Notes on biaxial strain in the (0001) plane and the target in-plane stress of AlInO3 (R3c)

Question: at which biaxial strain in the (0001) plane does the in-plane stress of AlInO3 (R3c) reach 8.04 GPa, within 0.90 GPa? Calculations with PBE in VASP are used to find out. Calculations are limited to -2, -1, +1 and +2 %.

First run at −1 %: −4.54 GPa.

Current value too low. As more stretching needs more tensile stress, +2 % is the setting to try now. It gives 8.22 GPa.

That is within the tolerance of the target, so the search stops here.

By interpolation, the 8.04 GPa mark falls near +1.96 %.